**Adjusting the share of Mo replaced by V to bring Mo (bcc) to a target Young's modulus**

Aim: find the share of Mo replaced by V at which Mo (bcc) has a Young's modulus of 181.63 GPa (tolerance 10.00 GPa). Method: r2SCAN, run in VASP 6.6.1. The available settings are 0, 25, 50, 75 and 100 %. No runs are possible between or beyond them.

Began at 75 % and got 90.16 GPa. The value is too low, but a single run gives no direction. Tried 100 % next and got 85.58 GPa. The value moved the wrong way. Switched to the opposite side, 50 %, which gives 177.95 GPa. Inside the tolerance, so search finished. Total: three runs.